This section describes a search among 10 crystals that contain zinc for a minimum direct gap of 6.793 eV, with a tolerance of 0.100 eV. Calculations are performed with GLLB-SC in GPAW 26.7.0, one candidate at a time. These calculations were performed on structures that had already been relaxed at the PBE level.

The following table gives the known mean atomic mass of every candidate.

<table>
<tr><th>candidate</th><th>structure</th><th>mean atomic mass (u)</th></tr>
<tr><td>ZnSnO3</td><td>R32</td><td>46.4</td></tr>
<tr><td>ZnCdHgTe3</td><td>Cm</td><td>126.9</td></tr>
<tr><td>MgZn2Hg3S6</td><td>P3m1</td><td>79.1</td></tr>
<tr><td>ZnCdSe2</td><td>P-4m2</td><td>83.9</td></tr>
<tr><td>ZnF2</td><td>Pbcn</td><td>34.5</td></tr>
<tr><td>Zn2As3I</td><td>C2/c</td><td>80.4</td></tr>
<tr><td>MgZnCd2Te4</td><td>I-4</td><td>103.1</td></tr>
<tr><td>Zn2SeS</td><td>R3m</td><td>60.4</td></tr>
<tr><td>Zn4Te2SeS</td><td>Pm</td><td>78.5</td></tr>
<tr><td>BaZnO2</td><td>P3_121</td><td>58.7</td></tr>
</table>

Earlier results for crystals that contain zinc show that those with a higher mean atomic mass mostly have a smaller minimum direct gap. This is used to guide the choice of candidates. The search starts with ZnCdHgTe3, which gives 0.547 eV. The last result falls short of the target. A candidate with a lower mean atomic mass is therefore calculated: ZnSnO3 (46.4 u), which yields 2.797 eV. This result is below the target, so a crystal with a lower mean atomic mass is taken next: ZnF2, whose mean atomic mass is 34.5 u. It gives 6.772 eV. The target is thereby met within the tolerance, and this crystal is taken as the one looked for.